### Finding the biaxial strain in the (001) plane that gives RuAs2 (Pnnm) a chosen volume per atom

In this search, the setting that changes is the biaxial strain in the (001) plane, and the goal is a volume per atom of 16.531 Å³ for RuAs2 (Pnnm), within 0.030 Å³. All runs use MS2 in VASP 6.6.1. It helps to keep in mind that the calculations cover just 0, +0.8, +1.6 and +2.4 %, and nothing beyond these settings.

Starting at +2.4 %, the calculation returns 17.132 Å³. The value so far is too high. Since stretching a crystal usually gives it more volume, the next setting to try is +0.8 %, on the side this points to. It gives 16.723 Å³. If the result changed in a straight line, the target would lie at about +0.05 %. The run at 0 %, the nearest available setting, gives 16.527 Å³. With this, the target of 16.531 Å³ is met within the tolerance, and no further runs are needed.